For V3Co (Pm-3n), we look for the biaxial strain in the (001) plane at which the density comes to 7.095 g/cm³, allowing 0.020 g/cm³ either way. We use PBEsol in GPAW for each calculation. The available settings are -0.8, 0, +0.8 and +1.6 %, and runs can only be done at these values.

We start at 0 % and get 7.213 g/cm³. So far the value is too high. Here some physics helps: stretching a crystal usually lowers its density. Following that, we try +1.6 % and get 7.050 g/cm³. With a straight line through the two latest results, we expect the target near +1.16 %. The nearest setting we have is +0.8 %, and there we get 7.131 g/cm³. The settings +0.8 % and +1.6 % are neighbours, and the target of 7.095 g/cm³ lies between their results, but neither result is within the tolerance. The closest is +0.8 %, with 7.131 g/cm³. A straight line between the two results reaches the target at about +1.16 %.